We search for the strain along [001] under uniaxial stress that brings the volume per atom of SiO2 (C222_1) to 14.839 Å³ within 0.030 Å³, using LAK in VASP. The setup permits calculations at 0, +1, +2 and +3 % and at no other settings.

We start at +2 % and obtain 14.890 Å³. The current result is too high, and stretching a crystal usually gives it more volume. The search therefore tries 0 % next and obtains 14.589 Å³. With the target bracketed by 0 % and +2 %, the next setting is +1 %. It returns 14.755 Å³. This search ends without a qualifying setting. The neighbouring settings +1 % and +2 % bracket the target of 14.839 Å³, and neither falls within the tolerance. The closest result belongs to +2 %, at 14.890 Å³. Linear interpolation between the two results gives about +1.6 % for the target.

The runs described above appear below in chronological order.

\begin{tabular}{lr}
\hline
strain (\%) & volume per atom (Å³) \\
\hline
2 & 14.890 \\
0 & 14.589 \\
1 & 14.755 \\
\hline
\end{tabular}